Calculations with r2SCAN in VASP determine the biaxial strain in the (0001) plane at which the minimum direct gap of MgGaInO4 (R3m) comes to 2.74 eV, within 0.02 eV. Geometries were taken from a prior relaxation with PBEsol. Runs are available only at -3, -1.5, 0, +1.5 and +3 %.

The first run, at 0 %, gives 2.85 eV. The value is above the target. To find the direction, a second run is made at -1.5 %, giving 2.96 eV. By a straight line through the two latest values, the target lies at about +1.5 %. At +1.5 %, the nearest setting, the result is 2.73 eV. The value is close enough to the target, so no further run is needed. The search took three runs.